To identify which of 9 crystals that contain scandium reaches a density of states near the Fermi level of 0.421 states/eV per atom within 0.040 states/eV per atom, the density of states near the Fermi level is calculated candidate by candidate with PW91 as implemented in VASP. The following table lists the candidates together with their volume per atom, taken from earlier calculations.

```
candidate   structure  volume per atom (Å³)
ScNbFe2Mo2       Imm2                  15.4
ScB2           P6/mmm                  10.1
ScTe        NiAs type                  25.8
ScN         rock salt                  11.5
ScAgC2         P4/nmm                  13.0
ScHgC2         P4/nmm                  16.8
ScPt        CsCl type                  18.1
ScSe        NiAs type                  20.8
ScNb2        P6_3/mmc                  19.4
```

Earlier results indicate that, within crystals that contain scandium, the density of states near the Fermi level mostly rises with the volume per atom: those with a larger volume per atom have a higher density of states near the Fermi level. The search was directed on this basis.

The first candidate is ScPt, for which a density of states near the Fermi level of 0.634 states/eV per atom is obtained.

The value is too high, and ScHgC2, having a smaller volume per atom of 16.8 Å³, is therefore examined. It gives 0.414 states/eV per atom.

This crystal is therefore the one that was sought, and the search was concluded after two runs.